### Finding a crystal with the wanted density among crystals that contain nitrogen

We have 10 crystals that contain nitrogen and want the one whose density is 3.176 g/cm³, give or take 0.400 g/cm³. Using PET-OMat-S in UPET 0.3.1, we compute the density candidate by candidate. The mean atomic mass is already known for every candidate, as listed below.

```json
[
  {"candidate": "TaRuN2 (P6_3/mmc)", "mean atomic mass (u)": 77.51},
  {"candidate": "Ta5VC2N4 (Cm)", "mean atomic mass (u)": 86.31},
  {"candidate": "HfTi4C2N3 (R3m)", "mean atomic mass (u)": 43.60},
  {"candidate": "AlGa2BN4 (R3m)", "mean atomic mass (u)": 29.16},
  {"candidate": "Ge3N4 (I-43d)", "mean atomic mass (u)": 39.13},
  {"candidate": "YSc2B3N6 (C2)", "mean atomic mass (u)": 24.61},
  {"candidate": "MgWN2 (P6_3/mmc)", "mean atomic mass (u)": 59.04},
  {"candidate": "Rb3Ag2AuC6N6 (P-1)", "mean atomic mass (u)": 45.85},
  {"candidate": "Al3InN4 (P6_3mc)", "mean atomic mass (u)": 31.47},
  {"candidate": "AlB2N3 (Imm2)", "mean atomic mass (u)": 15.10}
]
```

Earlier results for crystals that contain nitrogen show that those with a higher mean atomic mass mostly have a higher density. We use this to guide the choice.

Our first calculation, for Ge3N4, gives 5.580 g/cm³.

That is too high, so next we take a crystal with a lower mean atomic mass: YSc2B3N6, whose mean atomic mass is 24.61 u. It gives 3.064 g/cm³.

So YSc2B3N6 is our crystal, at 3.064 g/cm³, found after two runs.